For Ga2SbAs (P-4m2) we set out to find the pressure at which its lattice parameter a reaches 5.271 Å, within 0.004 Å, by calculation with PBE in VASP 6.6.1. Our runs are restricted to 0, 1, 2 and 3 GPa, which means any answer must come from among these points.

The first run, at 2 GPa, gave 5.262 Å.

The value obtained so far was too low, and since pressure usually shortens the lattice parameters, the search moved to 1 GPa, which gave 5.283 Å. With the neighbouring settings 1 GPa and 2 GPa bracketing the target of 5.271 Å but neither result within the tolerance, the search concluded without success. Of the two, 2 GPa came nearest, at 5.262 Å. Linear interpolation between them gives an estimate of about 1.6 GPa.